**Matching a wanted minimum direct gap among crystals that contain lead**

Which of 9 crystals that contain lead has a minimum direct gap of 0.65 eV, give or take 0.10 eV? To answer this, we calculate the minimum direct gap of one candidate after another, using LDA in GPAW. The crystal structures used here had been relaxed beforehand with PBE.

Below you find the mean atomic mass of each candidate, taken as known before the search starts.

```
candidate           mean atomic mass (u)
TaPb2BiS6 (C2/m)                    99.7
TaPb2BiO6 (Amm2)                    90.0
K2Si2Pb2O7 (P-3)                    50.8
SnPbTeSe (R3m)                     133.1
HfPbO3 (Amm2)                       86.7
BaPbSO (R3m)                        98.1
Zr3Ti2Pb5O15 (R3m)                  65.8
Sr2HfPbO6 (P4/m)                    65.7
Pb2TeS (P4/mmm)                    143.5
```

The choice of candidates is guided by earlier results for crystals that contain lead, in which a higher mean atomic mass mostly comes with a smaller minimum direct gap.

1. We begin the search with SnPbTeSe, obtaining a minimum direct gap of 0.15 eV.
2. That falls short of the target, so we move to TaPb2BiS6, which has a lower mean atomic mass of 99.7 u. The calculation gives 0.58 eV.

With this result the search is over, because this crystal is the one being sought.